# A prescribed density for SrHfO3 (P4/mbm) and the strain along [110] under uniaxial stress required to reach it

It is asked at which strain along [110] under uniaxial stress the density of SrHfO3 (P4/mbm) reaches 7.62 g/cm³, within 0.01 g/cm³. The question is answered by calculations with CHGNet 0.3.0+D3(BJ) in the chgnet package. The settings open to calculation are restricted to -1.5, -0.75, 0, +0.75 and +1.5 %.

The starting point is −0.75 %, for which 7.66 g/cm³ is found.

The value obtained so far is too high. Since stretching a crystal usually lowers its density, the next run is made at 0 %, which gives 7.62 g/cm³.

Since this falls within the tolerance, the search is complete, two runs having been made.